The target is an in-plane stress of 5.028 GPa for Si (diamond), with a tolerance of 0.400 GPa, and the setting to be varied is the biaxial strain in the (111) plane. The calculations are done with spline MEAM in LAMMPS. Only the settings -2.4, -1.2, +1.2 and +2.4 % are available for the runs.

The first calculation, at -1.2 %, gives -2.079 GPa.

More stretching needs more tensile stress, as is known from physics. With the current value too low, this fixes the side on which the next setting lies, and +2.4 % was therefore run. Its result was 5.187 GPa.

The value now agrees with the target of 5.028 GPa within the tolerance, and the search is complete after two runs.

Between the runs, an interpolation places the exact value of 5.028 GPa at about +2.32 %.